Finding the biaxial strain in the (001) plane at which FeNi2Pt3 (P2/m) reaches a target mean nearest-neighbour distance

Here is how I found the biaxial strain in the (001) plane at which FeNi2Pt3 (P2/m) has a mean nearest-neighbour distance of 2.602 Å, to within 0.002 Å. All runs were done with PBEsol in VASP. The settings open to us are -1.6, -0.8, 0, +0.8 and +1.6 %, and no other values can be run.

I started at −0.8 % and got 2.598 Å. Since the value was too low and stretching a crystal usually moves its atoms apart, the sensible next step was +0.8 %. It gave 2.616 Å. I then tried 0 %, between −0.8 % and +0.8 %, since the target lies between the results at those two settings. The result was 2.608 Å. The search ended without a match. The target of 2.602 Å lies between the results for the neighbouring settings −0.8 % and 0 %, but neither comes within the tolerance. −0.8 % is the closer one, giving 2.598 Å. Interpolating linearly between the two, the target would be reached at about −0.48 %.